The task is to find the biaxial strain in the (001) plane that brings the mean nearest-neighbour distance of K3TaNb2O9 (Cm) to 2.090 Å, within 0.001 Å. Each run is a calculation with PBEsol in VASP 6.6.1. Runs are possible only at the settings 0, +1, +2 and +3 %.

Step 1: run at +3 %. The value is 2.070 Å. A first result below the target at the outermost setting leaves only one direction open. The search therefore turns to +1 % and finds 2.085 Å. From the last two points, a straight line predicts the target at roughly +0.3 %. We choose 0 %, which is closest. The result is 2.090 Å. The tolerance is met. The search took three runs.